At which shear strain between [100] and [010] does SnSe (Pnma) reach a refractive index at 589 nm of 4.71, within 0.01? Runs with GAM in VASP answer this. Structures were relaxed beforehand with r2SCAN+rVV10. The available settings are 0, +1.2, +2.4 and +3.6 %, and no others can be run.

Starting at 0 %: 4.76. Too high on the first run, which already used an extreme setting. The search can only continue on the opposite side. +2.4 % gives 4.70.

Close enough to the target of 4.71. Search finished. Interpolated setting for exactly 4.71: about +2.00 %.